For In4SbAs2P (Pmm2), a lattice parameter a of 4.41 Å is wanted, within 0.02 Å. The share of In replaced by Ga that gives it is found from MACE-MPA-0 calculations in MACE. Runs are possible only at 0, 25, 50, 75 and 100 %.

The starting point is 50 %. There, 4.24 Å is found. This is too low. From one run, the direction is not known. So a second run is made at 100 %. It gives 4.08 Å. The last step went the wrong way. So the next run is made on the other side, at 0 %. It gives 4.40 Å. The target of 4.41 Å is therefore reached within the tolerance. The search stops here.